This search looks for the pressure that brings the lattice parameter c of Al2Cu (I4/mcm) to 4.831 Å, to within 0.005 Å, using optB86b-vdW calculations in VASP 6.6.1. The workflow accepts 0, 2.5, 5 and 7.5 GPa as settings and no others.

The first run, at 7.5 GPa, gives 4.762 Å. The result is too low, and because pressure usually shortens the lattice parameters, the search moves to 5 GPa. This run gives 4.794 Å.

From the last two runs, a linear estimate places the target at about 2.1 GPa. At 2.5 GPa, the nearest setting available, the result is 4.828 Å. With 4.828 Å at 2.5 GPa, the target of 4.831 Å is met after three runs.